**Picking one of the crystals of space group R-3m that contain nitrogen by its density of states near the Fermi level**

The search runs over 13 crystals of space group R-3m that contain nitrogen. The target density of states near the Fermi level is 0.528 states/eV per atom, within 0.010 states/eV per atom. One candidate at a time gets an LDA calculation in SIESTA 5.4.2. Earlier calculations already give the mean nearest-neighbour distance for each candidate. The table shows them.

| candidate | mean nearest-neighbour distance (Å) |
|---|---|
| Ta2Nb3N5 | 2.17 |
| Hf2NO | 2.21 |
| Zr4HfN5 | 2.25 |
| Hf4TaC2N3 | 2.23 |
| RuMoN2 | 2.12 |
| Nb5CN4 | 2.18 |
| ScHfN2 | 2.22 |
| W2N | 2.14 |
| Zr2SeN | 2.39 |
| Zr3TaN4 | 2.23 |
| Mo2N | 2.12 |
| Zr2CN | 2.30 |
| Zr4TiN5 | 2.22 |

Among crystals of space group R-3m that contain nitrogen, earlier results link the two properties. A larger mean nearest-neighbour distance mostly comes with a lower density of states near the Fermi level. That guides the next choice.

First up is Hf2NO, which gives 0.360 states/eV per atom. We fell short. So we pick Mo2N, which has a smaller mean nearest-neighbour distance of 2.12 Å. The result is 0.557 states/eV per atom. The result is too high, so the next mean nearest-neighbour distance should be larger. W2N has 2.14 Å. It gives 0.533 states/eV per atom. That is close enough to the target. This crystal is the one, and it took three runs to find.